Which of the crystals that contain iron has the wanted longitudinal speed of sound

Which of these 12 crystals that contain iron has a longitudinal speed of sound of 5.202 km/s, within 0.050 km/s? To find out, we calculate the longitudinal speed of sound candidate by candidate, with SevenNet-l3i5 in SevenNet 0.13.0.

From earlier calculations, the mean nearest-neighbour distance of each candidate is already known. The values are listed below.

```
candidate       structure  mean nearest-neighbour distance (Å)
FeCoNi               Imm2                                 2.46
FeNiIr2             P-6m2                                 2.54
Fe4N                Pm-3m                                 2.00
Fe3W                Fm-3m                                 2.54
FeRu                 C2/m                                 2.53
Zn2Fe3Co3C2          P4mm                                 2.01
LaYFe2O6            P-3m1                                 2.04
TaNb5Fe7              R3m                                 2.58
Fe2TeS3                Pm                                 2.28
GaInFeO4              R3m                                 2.02
TaFeSb       half-Heusler                                 2.58
MnFe2Co5Pd4          Pmm2                                 2.52
```

In earlier results for crystals that contain iron, crystals whose mean nearest-neighbour distance is larger mostly have a longitudinal speed of sound that is lower. This gives us a reasonable order in which to try the candidates.

We begin with TaFeSb, which gives 4.776 km/s. That lies below the target, so we look for a smaller mean nearest-neighbour distance. The choice is MnFe2Co5Pd4, whose mean nearest-neighbour distance is 2.52 Å, and the result is 5.199 km/s. With this, the target of 5.202 km/s is met, and the search among the crystals ends.